The task is to find the biaxial strain in the (001) plane at which SiGe5Sn2 (I-42m) has a volume per atom of 25.2 Å³, allowing a deviation of 0.1 Å³. To do so, we perform calculations with PET-OMAD-S in UPET 0.3.1. The available settings are limited to -2, -1, 0, +1 and +2 %, and the answer must be sought among these.

To begin with, we try +2 %, and the result is 25.6 Å³. The current value is too high. From physics we expect the following: stretching a crystal usually gives it more volume. Following this, we continue with 0 % and obtain 25.1 Å³. Since this value is close enough to the target of 25.2 Å³, the search is complete. It took two runs.